**HfI2F2 (Cmmm): adjusting pressure to reach a set effective hole mass**

The question was at which pressure the effective hole mass of HfI2F2 (Cmmm) reaches 0.65 mₑ, within 0.01 mₑ. We answered it with PBE+D3(BJ) calculations in GPAW. Only the settings 0, 0.5, 1 and 1.5 GPa were available for the runs.

Starting at 0 GPa, we obtained 0.78 mₑ. After the first run at the end of the range gave too high a value, the only settings left were on one side of it. We ran 0.5 GPa next. The result was 0.72 mₑ.

The last two runs, joined by a straight line, pointed to about 1.08 GPa. The next run was at 1 GPa, the nearest available setting, and gave 0.68 mₑ. Drawing a straight line through the last two results put the target near 1.38 GPa. The closest setting we could use was 1.5 GPa. It gave 0.65 mₑ. The search ended at 1.5 GPa, where the value of 0.65 mₑ met the target.